Which biaxial strain in the (10-10) plane gives TaMoS4 (P-3m1) a strain normal to the plane of −0.26 %, within 0.06 %? Each run is a PBE+D3(BJ) calculation in VASP 6.6.1. Calculations can be done at -1.6, -0.8, +0.8 and +1.6 % only.

Run 1 at −1.6 % yields 0.55 %.

The last result is too high, and a crystal that is stretched in a plane usually gets thinner across it. The next run therefore uses +0.8 % and gives −0.27 %.

This meets the target within the tolerance, and no further runs are needed.

Interpolated, the setting for exactly −0.26 % is about +0.771 %.